Among 11 crystals that contain cobalt, we seek one whose net spin moment per atom is 1.08 μB, to within 0.04 μB. Each candidate is calculated in turn with RPBE, using VASP. The crystal structures used here had previously been relaxed with PBEsol.

Earlier calculations provide the density of states near the Fermi level for every candidate. These values are collected below.

```
candidate	DOS within 0.2 eV of the Fermi level (states/eV per atom)
Li4In2CoCu (R3m)	0.5
Co3NiCu (R3m)	0.9
CoNiPd2 (Pmm2)	1.0
MnFe2Co (P4mm)	0.7
CoPd (R-3m)	1.1
Li4In2CoAu (R3m)	0.5
CoRu (R-3m)	1.3
ZnCo3NiCu3 (P-6m2)	0.8
CoCu2 (I4/mmm)	0.8
SrCoO3 (cubic perovskite)	0.7
HfCoNiSi2 (I-4m2)	0.6
```

For crystals that contain cobalt, earlier results indicate that the net spin moment per atom is mostly larger where the density of states near the Fermi level is higher. The choice of candidate is guided accordingly.

We begin with CoCu2, for which the calculation gives 0.52 μB. This is too low, so a crystal with a higher density of states near the Fermi level is taken next: CoNiPd2, with a density of states near the Fermi level of 1.0 states/eV per atom. It gives 0.80 μB. The result falls short of the target. We therefore turn to CoPd, whose density of states near the Fermi level is higher at 1.1 states/eV per atom, and obtain 1.07 μB. The result matches the target of 1.08 μB within the tolerance, so this is the crystal we were looking for.